This memo tracks a search over 10 crystals that contain niobium. Target mean nearest-neighbour distance: 2.14 Å, within 0.02 Å. Runs use SevenNet-l3i5 in SevenNet, one crystal at a time. The table lists the known mean atomic mass of each candidate.

| candidate | mean atomic mass (u) |
|---|---|
| NbV2MoO8 (Pmmm) | 34.9 |
| HfTa3NbC5 (I4mm) | 87.4 |
| K2TaNbO6 (Fm-3m) | 44.8 |
| Zr2HfNbN4 (I-4m2) | 63.7 |
| Ti3NbCo8 (P-4m2) | 59.0 |
| TaNbNi6 (Pmm2) | 78.3 |
| HfNbAlC (P6_3mc) | 77.6 |
| Nb3Al3N8 (Pm) | 33.7 |
| Ti2NbN3 (Immm) | 38.4 |
| Nb7CrN8 (P-3m1) | 50.9 |

The choice follows a trend seen in earlier results. For crystals that contain niobium, those with a higher mean atomic mass mostly have a larger mean nearest-neighbour distance. HfNbAlC is calculated first and gives 2.38 Å. The result is above target. We move to a lower mean atomic mass and pick Nb7CrN8 (50.9 u). Result: 2.22 Å. A linear estimate puts the target at about 37.5 u in mean atomic mass. The nearest candidate left is Ti2NbN3, with 38.4 u. Result: 2.13 Å. That matches the target of 2.14 Å. This is the crystal sought.